Finding the thickness of a film with (100) faces at which ZrHf4C5 (C2/m) reaches a given density of states near the Fermi level

The target is a density of states near the Fermi level of 0.30 states/eV per atom for ZrHf4C5 (C2/m), within 0.02 states/eV per atom, and the setting to find is the thickness of a film with (100) faces. The runs used r2SCAN in the unnamed plane-wave code. The geometries come from a prior relaxation with PBEsol. Runs are possible only at 4.7, 9.4, 14.1 and 18.9 Å.

I started at 9.4 Å, which gives 0.50 states/eV per atom. Since the result is too high and a single run shows no direction, I ran 14.1 Å next. It gives 0.35 states/eV per atom. The value moved toward the target but did not reach it. At 18.9 Å, further along, it is 0.30 states/eV per atom. That is close enough to 0.30 states/eV per atom, so no further runs are needed.

The runs above, in the order they were done:

```
thickness (Å)  DOS within 0.2 eV of the Fermi level (states/eV per atom)
9.4                                                                 0.50
14.1                                                                0.35
18.9                                                                0.30
```